Runs with HSE06@PBE in GPAW are used to locate the thickness of a film with (110) faces at which the minimum direct gap of CdSe (zinc blende) equals 2.053 eV, within 0.020 eV. Structures: relaxed with PBE before these calculations. The calculations can be done at 6.6, 8.8, 11 and 13.2 Å and at no other settings.

Initial setting 13.2 Å. Result: 1.809 eV. The starting setting was the end of the available range, and its value was too low. The search can move in one direction only. Next: 11 Å, giving 1.913 eV. Not yet far enough. Continuing in the same direction to 8.8 Å gives 2.066 eV. The target was 2.053 eV, and this result is within tolerance. Done.